This search determines the strain along [100] under uniaxial stress that gives Nb8CN7 (C2/m) a uniaxial stress of 5.0 GPa within 0.5 GPa. Each run is a PBEsol calculation in VASP 6.6.1. Results can be obtained for -1, -0.5, +0.5 and +1 %, and for no setting in between or beyond.

At +0.5 %, the first calculation gives 2.5 GPa. So far the result is too low. It is known that more stretching needs more tensile stress. This points to +1 % as the next setting, and it gives 5.0 GPa. With this result the target of 5.0 GPa is met within the tolerance, after two runs in total.